**Which of the crystals that contain indium has the band gap we want?**

We search 15 crystals that contain indium for one with a band gap of 0.64 eV, allowing 0.10 eV either way. Each candidate is calculated on its own, with r2SCAN in the unnamed code. The crystal structures themselves come from an earlier relaxation with PBE, a separate method. The table below lists the mean atomic mass of each candidate, which we already know.

| candidate | mean atomic mass (u) |
|---|---|
| In3Ag2Au3Pd4 (Imm2) | 131.4 |
| In6CoCu2Au3 (P2/m) | 122.2 |
| ZnInCuSb2 (Pmmm) | 97.5 |
| GdSc2InO6 (P-3m1) | 45.8 |
| AlInO3 (R3c) | 38.0 |
| Al3Ga2InN6 (P1) | 34.9 |
| GaInBAs3 (P3m1) | 70.0 |
| Al3In2BN6 (Cm) | 33.8 |
| AlGaIn2O6 (R3) | 42.2 |
| In2SbP (P3m1) | 95.6 |
| InAgO2 (P6_3/mmc) | 63.7 |
| AlGa2In2As2P3 (Cm) | 63.9 |
| In4SbAs2P (Pm) | 95.2 |
| InFe2Co4Sb (R-3m) | 73.0 |
| AlInAs2 (F-43m) | 72.9 |

Earlier results for crystals that contain indium show that those with a higher mean atomic mass mostly have a smaller band gap. We use this to guide our choice. First we calculate Al3Ga2InN6 and get a band gap of 2.68 eV. Too high. So we look for a higher mean atomic mass and choose In4SbAs2P, at 95.2 u. Its result is 0.00 eV. A linear estimate based on the last two results points to a mean atomic mass of about 80.8 u. We pick InFe2Co4Sb, whose mean atomic mass of 73.0 u is nearest among the remaining crystals, and get 0.00 eV. That is too low, so next we try a crystal with a lower mean atomic mass: InAgO2, whose mean atomic mass is 63.7 u. It gives 0.63 eV. This crystal meets the target of 0.64 eV, so no more candidates need to be checked. In total the search took four runs.